For ScN (rock salt), I want the share of Sc replaced by Al that puts the mean nearest-neighbour distance at 2.2650 Å, within 0.0100 Å. The runs use PET-OMat-S in UPET 0.3.1. The available settings are 0, 25, 50, 75 and 100 %, and I have no runs between them.

I start at 100 %, which gives 2.0342 Å. The first run uses the setting at one end of the range and gives a value that is too low. Only settings on one side remain, so 75 % comes next. It gives 2.1098 Å.

A linear estimate from the last two runs puts the target near 24 %, so I run at 25 %, the closest available setting. It gives 2.2186 Å. From a straight line through the last two points, the target should lie at about 4 %. The closest setting I can use is 0 %, and it gives 2.2591 Å. It meets the target of 2.2650 Å within the tolerance, so I made no further runs.

All runs mentioned so far are summarized below, in the order they were done.

```
share replaced (%)  mean nearest-neighbour distance (Å)
100                                              2.0342
75                                               2.1098
25                                               2.2186
0                                                2.2591
```